### Crystals of space group I4/mmm that contain lead: matching a target volume per atom

Target: a volume per atom of 27.48 Å³, within 0.60 Å³. The candidates are 11 crystals of space group I4/mmm that contain lead. Their volume per atom is calculated one by one with SevenNet-l3i5 in SevenNet.

For all candidates, the mean atomic mass is known in advance. The values follow.

```
candidate,mean atomic mass (u)
SrCaTi4Pb2O12,46.3
LiLaTi4Pb2O12,47.2
In2Pb3O6,86.1
SiPb2O4,72.4
Hf2Pb3O7,90.9
Ta2PbBi2O9,80.8
Sn4PbTe5,132.0
Ba2PbO4,78.0
Pb3SeS2,127.4
Cd2PbO4,70.9
Ba2SrSn4PbO12,61.8
```

The candidates are crystals of space group I4/mmm that contain lead. For such crystals of space group I4/mmm that contain lead, earlier results link a higher mean atomic mass with a larger volume per atom in most cases. The choice relies on this link. The opening candidate is Ta2PbBi2O9, with a result of 13.98 Å³. That is too low. The next candidate has a higher mean atomic mass. It is Sn4PbTe5, with a mean atomic mass of 132.0 u. It gives 33.47 Å³. The last two results suggest, on a straight line, a mean atomic mass of about 116.3 u. The nearest candidate still open is Pb3SeS2 (127.4 u). Its result is 28.10 Å³. That is too high. The next candidate has a lower mean atomic mass. It is Hf2Pb3O7, with a mean atomic mass of 90.9 u. It gives 15.22 Å³. After four runs, the search stops. The wanted crystal should have a mean atomic mass from 90.9 u to 127.4 u. That follows from the results and the rule used so far. No candidate left to try lies in this interval. The closest result is that of Pb3SeS2, with 28.10 Å³.